For ZnGeP2 (I-42d), the band gap is to be brought to 0.99 eV within 0.01 eV by choosing the shear strain between [100] and [001]. Runs use PBEsol+D3(BJ) in SIESTA. Calculations are limited to 0, +1.12, +2.25 and +3.38 %.

First run at +3.38 %: the result is 0.89 eV. +1.12 % comes next and gives 1.06 eV. The opening run, made at the end of the range, came out too low, which left only one direction to search.

Drawing a straight line through the last two results puts the target near +2.1 %. At +2.25 %, the nearest available, the value is 0.99 eV. That is within the tolerance, so the search ends here.